This section follows a search for the pressure that gives LiCl (rock salt) a density of 2.239 g/cm³, within 0.030 g/cm³, the density being calculated with r2SCAN+D3(BJ) in GPAW. Only the settings 0, 2.5, 5 and 7.5 GPa are open to calculation, which means that the value in question has to be located within this fixed set.

The search opens with a run at 5 GPa, which gives 2.398 g/cm³.

It is known that pressure raises the density. With the current value too high, this fixes the side on which the search must continue, and the run with 2.5 GPa returned 2.289 g/cm³.

The direction was right but the step too small, so the next run is made further on, at 0 GPa, and gives 2.162 g/cm³.

Between 0 GPa and 2.5 GPa there is no further setting to try, and neither of them brings the result within the tolerance of the target. The closest approach is that of 2.5 GPa, which gives 2.289 g/cm³. If the result varied linearly between the two, it would reach 2.239 g/cm³ at about 1.5 GPa.